Calculations with r2SCAN, performed in VASP 6.6.1 for one candidate at a time, are used to find which of 10 crystals that contain aluminium has a formation energy of −0.855 eV/atom to within 0.040 eV/atom.

The table below lists the volume per atom of the candidates, taken from earlier calculations.

| candidate | structure | volume per atom (Å³) |
|---|---|---|
| Al2CuAuSe4 | I-4 | 22.8 |
| Ti2Al3C4 | P6_3/mmc | 10.7 |
| AlPtMo6 | P-4m2 | 15.4 |
| Hf2AlRu3 | P-3m1 | 15.6 |
| Sc3Al2GaN6 | Pmm2 | 10.1 |
| AlGaInSb3 | I4mm | 27.2 |
| Al2InSbP2 | Cm | 24.8 |
| AlGa2InSb4 | P222_1 | 24.5 |
| Sc3AlIn3N7 | Cm | 11.6 |
| SrAl2GaAs | P3m1 | 23.4 |

The choice of candidates is guided by earlier results for crystals that contain aluminium, in which a larger volume per atom mostly accompanies a higher formation energy.

For AlGaInSb3, the first candidate, the formation energy comes out as 0.007 eV/atom. As the result exceeds the target, the next candidate should have a smaller volume per atom. Hf2AlRu3, at 15.6 Å³, is chosen and yields −0.880 eV/atom. For Hf2AlRu3 the result is −0.880 eV/atom, sufficiently close to −0.855 eV/atom, and the search concludes after two runs.